### Screening of crystals that contain molybdenum for a target Debye temperature

Of 14 crystals that contain molybdenum, one is sought whose Debye temperature comes to 360.4 K, within 4.0 K. Each candidate is calculated in turn with EAM in LAMMPS.

The following table lists the volume per atom for every candidate, taken from earlier calculations.

```
candidate  structure  volume per atom (Å³)
TiMo6           C2/m                  15.9
TaW4Mo3         Cmmm                  16.0
Ag2Mo5          Fmmm                  16.3
TiMo7           Cmmm                  15.8
Ta2WMo3         Amm2                  16.4
Ag2Mo           Immm                  17.3
AgMo7          Im-3m                  15.9
CoMo15         Pm-3m                  15.5
CoMo3           Immm                  15.0
TaW6Mo          R-3m                  16.1
AgMo3           P2/m                  16.4
Ta3Mo5          Pmmm                  16.4
TaMo2      CdI2 type                  16.3
WMo             Cmme                  15.8
```

Earlier results for crystals that contain molybdenum show that those with a larger volume per atom mostly have a lower Debye temperature. This guides the choice among the candidates. The search starts with CoMo15, which gives 454.1 K. Since the value lies above the target, Ta2WMo3 is chosen next for its larger volume per atom of 16.4 Å³. It yields 359.2 K. The result lies within the tolerance, so this crystal is the one sought. The search took two runs.